We sought the biaxial strain in the (001) plane at which the in-plane stress of Ba2ZrSnO6 (P4/mmm) reached -8.2 GPa to within 0.7 GPa, using MACE-MPA-0 calculations in MACE 0.3.16. Runs were possible only at -2.4, -1.2, +1.2 and +2.4 %.

The search began at +1.2 %, with a result of 3.2 GPa. -2.4 % came next and gave -8.0 GPa. It was chosen because the value had been too high and more stretching needs more tensile stress. That result lay close enough to the target of -8.2 GPa, so no further runs were made.